Calculations with PBEsol in GPAW 26.7.0 are used to find, among 12 crystals that contain titanium, one with a band gap of 1.544 eV within 0.090 eV. Each calculation treats a single candidate. Before these calculations, the structures were relaxed with PBE. The table below gives the known mean atomic mass of every candidate.

| candidate | structure | mean atomic mass (u) |
|---|---|---|
| SrTiO3 | R3m | 36.70 |
| TiRh | P4/mmm | 75.39 |
| MgTiO3 | R3m | 24.03 |
| TiAl4W | F222 | 56.61 |
| TiCo6W | P4/mmm | 73.16 |
| TiCO4 | I4_1/amd | 20.65 |
| TiSiO4 | Cmmm | 23.32 |
| TiBe2GeO6 | R3 | 23.45 |
| ZrTi3O8 | C222 | 30.23 |
| TiIr3Si3Ge | Pm | 97.68 |
| TiAl2Co4W | P4/mmm | 65.18 |
| SrTiO3 | P6_3/mmc | 36.70 |

Earlier results for crystals that contain titanium show that those with a higher mean atomic mass mostly have a smaller band gap. This guides the choice of the next candidate. TiAl4W is calculated first and gives 0.000 eV. This is too low, so a crystal with a lower mean atomic mass is taken next: TiSiO4, with a mean atomic mass of 23.32 u. It gives 0.906 eV. Since the value is too low, the search moves to a lower mean atomic mass and takes TiCO4 (20.65 u), which yields 2.004 eV. The three runs made did not yield the wanted crystal. Its mean atomic mass is expected to lie between 20.65 u and 23.32 u, an estimate based on the results so far and on the rule that directed the search. Every untried candidate lies outside this interval. The closest value obtained was 2.004 eV, for TiCO4.